### Finding the biaxial strain in the (0001) plane that gives Zn2GaCuSe4 (R3m) the wanted mean nearest-neighbour distance

We want the biaxial strain in the (0001) plane at which Zn2GaCuSe4 (R3m) has a mean nearest-neighbour distance of 2.3958 Å, within 0.0009 Å. The calculations for this are done with LDA in CP2K. We can only run the calculations at the following settings: -1, 0, +1 and +2 %. Values in between are not available.

We start at 0 % and get 2.3901 Å. Our result is too low, so we need to move the setting. We know that stretching a crystal usually moves its atoms apart. That points us to +2 %, which gives 2.4016 Å. If we draw a straight line through the last two results, it hits the target at about +1.0 %. We run the nearest available setting, +1 %, and get 2.3959 Å. We have hit the target of 2.3958 Å closely enough, so no more runs are needed. In total the search took three runs.